## Search for the strain along [110] under uniaxial stress that gives Ca2ZnN2 (I4/mmm) a target maximum zone-centre phonon frequency without LO shift

The question is at which strain along [110] under uniaxial stress the maximum zone-centre phonon frequency without LO shift of Ca2ZnN2 (I4/mmm) reaches 653.1 cm⁻¹, within 0.4 cm⁻¹. Calculations with PBE in the unnamed code answer it. Runs are possible only at the following settings: -2.4, -1.2, 0, +1.2 and +2.4 %.

At 0 %, the first run gives 657.5 cm⁻¹. This value is too high. One run does not show which way to go. A second run is therefore made at -1.2 %. It gives 655.3 cm⁻¹. A linear estimate from the last two runs gives about -2.4 %. The closest setting available is -2.4 %. The run there gives 653.0 cm⁻¹. This lies within the tolerance. The search ends after three runs.